The task is to find which of 16 crystals that contain zinc has a band gap of 1.27 eV, within 0.06 eV. We shall calculate the band gap with LDA in FLEUR, taking one candidate after another. Note for beginners: the structures were not relaxed with the same method. That step was done beforehand with PBEsol. We can make use of the mean atomic mass, which is known for every candidate and given in this table.

```
candidate             mean atomic mass (u)
Zn2CdS3 (I-4m2)                         57
CaZn2P2 (P-3m1)                         47
ZnCdSeS (P3m1)                          72
ZnHg3Te4 (P-43m)                       147
MgZn3O4 (Pm)                            36
Zn2PI (R-3m)                            72
Ca2ZnN2 (I4/mmm)                        35
Cs2MgZnF6 (Fm-3m)                       47
MgZnSe2 (R-3m)                          62
LiZnP (half-Heusler)                    34
Zn2HgTeS2 (P3m1)                        87
SrZn2N2 (P-3m1)                         49
Zn6TeSe3S2 (P3m1)                       68
Zn3SnO4 (Cm)                            47
Li2Zn2AsP (P-4m2)                       42
Zn2SeS (R3m)                            60
```

For crystals that contain zinc, earlier results suggest that the band gap is mostly smaller where the mean atomic mass is higher. This is our guide in choosing the next candidate.

We begin with Zn2CdS3, which gives a band gap of 1.43 eV.

That is too high, so we pick a crystal with a higher mean atomic mass: Zn2SeS, whose mean atomic mass is 60 u. It gives 1.31 eV.

That falls within the tolerance, so the search among the crystals is complete.